**Which strain along [001] under uniaxial stress gives Ti4Si7Ge (C2) the transverse strain I want**

Goal: a transverse strain of 0.5 % for Ti4Si7Ge (C2), within 0.1 %, by adjusting the strain along [001] under uniaxial stress. Calculations: PBEsol, Quantum ESPRESSO. I have -3, -1.5, +1.5 and +3 % to choose from when setting up runs, and nothing in between.

I began with −1.5 % and got 0.2 %. The result so far is too low. Since a crystal that is stretched in one direction usually shrinks across it, I moved to −3 %, which gives 0.6 %. That is close enough to 0.5 %, so I ended the search here.